**Finding the biaxial strain in the (001) plane at which Li4CrFe3O8 (P2/m) reaches a target mean nearest-neighbour distance**

At which biaxial strain in the (001) plane does the mean nearest-neighbour distance of Li4CrFe3O8 (P2/m) reach 2.032 Å, within 0.002 Å? This question is answered by calculations with r2SCAN in VASP 6.6.1. The setup permits calculations at -2.4, -1.6, -0.8 and 0 %, and no other values can be chosen.

A first calculation is made at 0 %. The result is 2.043 Å. Because the current value is too high and stretching a crystal usually moves its atoms apart, the setting is moved accordingly. The run at -0.8 % gives 2.037 Å. From the last two runs, a linear estimate gives about -1.47 %. The next run is made at -1.6 %, the setting closest to it, with the result 2.029 Å. Although the target of 2.032 Å lies between the results for -1.6 % and -0.8 %, which are adjacent among the available settings, neither is close enough. Setting -1.6 % comes closest, with 2.029 Å. Interpolating linearly, the target would be reached at about -1.30 %.